### Locating the pressure that yields a desired volume per atom for NaLaSn2O6 (Fm-3m)

Using SevenNet 0.13.0 with SevenNet-l3i5, we search for the pressure that brings the volume per atom of NaLaSn2O6 (Fm-3m) to 12.76 Å³ within 0.04 Å³. The accessible settings are restricted to 0, 2.5, 5 and 10 GPa.

Starting from 0 GPa, the calculation gives 13.50 Å³. The value obtained so far is too high. It is known that pressure lowers the volume per atom, so the search moves to 2.5 GPa and obtains 13.29 Å³.

Linear estimation from the two latest runs gives about 8.8 GPa. The nearest available setting is 10 GPa, which returns 12.75 Å³. The result is close enough to the target of 12.76 Å³, so no further runs are needed.